Among 12 crystals of space group P6/mmm that contain silicon, a crystal with a mean nearest-neighbour distance of 2.5349 Å, within 0.0080 Å, is sought. Candidates are calculated one after the other with PBE in VASP 6.6.1.

For all candidates, the mean atomic mass is known in advance. The values are given in the following table.

| candidate | mean atomic mass (u) |
|---|---|
| LaIr3SiGe | 136.0 |
| Si2Sn | 58.3 |
| TiFe6Si6 | 42.4 |
| WSi2 | 80.0 |
| TaFe6Si6 | 52.7 |
| ZrFe6Si6 | 45.8 |
| CoSi2 | 38.4 |
| YAlCo3Si | 53.5 |
| Co6MoSi6 | 47.5 |
| LaIr3Si2 | 128.6 |
| YMn6Si2Ge2Sn2 | 66.0 |
| HfFe6Si6 | 52.5 |

The selection is guided by a trend seen in earlier results for crystals of space group P6/mmm that contain silicon: where the mean atomic mass is higher, the mean nearest-neighbour distance is mostly larger as well.

A first calculation was made for LaIr3SiGe, giving 2.6028 Å. Since the result was too high, LaIr3Si2 was chosen next for its lower mean atomic mass of 128.6 u. A value of 2.5993 Å was obtained. The last result lies above the target, which points to a crystal with a lower mean atomic mass. WSi2, at 80.0 u, produces 2.5370 Å. Since this crystal meets the target, it is taken as the result of the search, which required three runs.